This brief looks among 14 crystals that contain oxygen for one with a refractive index of 1.832, with a tolerance of 0.030. Runs use LDA in Quantum ESPRESSO 7.5, one candidate at a time. All calculations start from structures relaxed with PBEsol.

Earlier calculations give the band gap of each candidate:

```
candidate         structure  band gap (eV)
BaTiO3     cubic perovskite          1.749
Al2CO                 P-6m2          1.711
BaZrO3     cubic perovskite          3.135
SrO2                 I4/mmm          2.703
NaNO3                  R-3c          2.944
LiO                P6_3/mmc          2.120
Si2N2O               Cmc2_1          4.871
KNbO3                   R3m          2.118
SrTiO3                  R3m          1.889
HfSnO4                 Cmmm          2.267
BaTiO3                 P4mm          1.771
ZrO2               P4_2/nmc          3.954
LiNbO3                  R3c          3.463
LiAlO2                 R-3m          6.407
```

Within crystals that contain oxygen, earlier results link a larger band gap to a lower refractive index in most cases. I let this steer the search. The first candidate is LiNbO3, and its refractive index comes out as 2.338. Too high. I pick Si2N2O, with a larger band gap of 4.871 eV, and get 1.842. This is the crystal I was looking for, so the search ends here.